Control of the band gap of SnS (Pnma) by biaxial strain in the (100) plane

We determine, with rVV10 in the unnamed code, the biaxial strain in the (100) plane at which SnS (Pnma) attains a band gap of 0.582 eV to within 0.030 eV. The accessible settings are restricted to -2.4, -1.2, 0, +1.2 and +2.4 %.

We begin at 0 % and obtain 0.969 eV.

A second point is needed, as the value is too high and its trend unknown. At -2.4 %, it is 0.564 eV.

This is within tolerance, and the search ends.

An exact 0.582 eV would follow at about -2.29 %, interpolated between runs.